Here we search among 11 crystals of space group P2_1/m for a minimum optical phonon frequency of 85.5 cm⁻¹. A result within 1.0 cm⁻¹ counts as a match. We calculate the candidates one after another with MACE-MPA-0 in MACE.

Before we begin, it helps to look at the bulk modulus of each candidate. The values come from earlier calculations and are shown below.

```json
[
  {"candidate": "Hf2NiPtSi2", "bulk modulus (GPa)": 187},
  {"candidate": "Cu2AgSn", "bulk modulus (GPa)": 89},
  {"candidate": "CoCuAg", "bulk modulus (GPa)": 119},
  {"candidate": "Ti3CN2", "bulk modulus (GPa)": 276},
  {"candidate": "Pd3Ir", "bulk modulus (GPa)": 198},
  {"candidate": "Zr2NiPtSi2", "bulk modulus (GPa)": 169},
  {"candidate": "Ni3PdSiGe", "bulk modulus (GPa)": 170},
  {"candidate": "Ti2NiPtSi2", "bulk modulus (GPa)": 179},
  {"candidate": "MnCrO4", "bulk modulus (GPa)": 103},
  {"candidate": "FeCo2Pd", "bulk modulus (GPa)": 160},
  {"candidate": "Nb2NiPtSi2", "bulk modulus (GPa)": 239}
]
```

Let us use what is already known about crystals of space group P2_1/m. For these crystals, earlier results show that a higher bulk modulus mostly comes with a higher minimum optical phonon frequency, and this helps us decide which candidate to try.

First we take Ti3CN2, for which the minimum optical phonon frequency is 163.6 cm⁻¹.

The result is above the target. Moving to a lower bulk modulus leads to MnCrO4, whose bulk modulus is 103 GPa. The calculation gives 52.0 cm⁻¹.

A straight line through the last two results puts the target at a bulk modulus of about 155 GPa. Of the candidates left, FeCo2Pd comes nearest, with 160 GPa, and it gives 90.0 cm⁻¹.

To bring the value down, a crystal with a lower bulk modulus is needed. CoCuAg, with a bulk modulus of 119 GPa, gives 70.0 cm⁻¹.

Here the search stops without a result. If we follow the rule that guided it and look at the values gathered so far, the bulk modulus we are after should be between 119 GPa and 160 GPa. No untried candidate sits inside those bounds. Of all the crystals we computed in four runs, FeCo2Pd came closest, with a value of 90.0 cm⁻¹.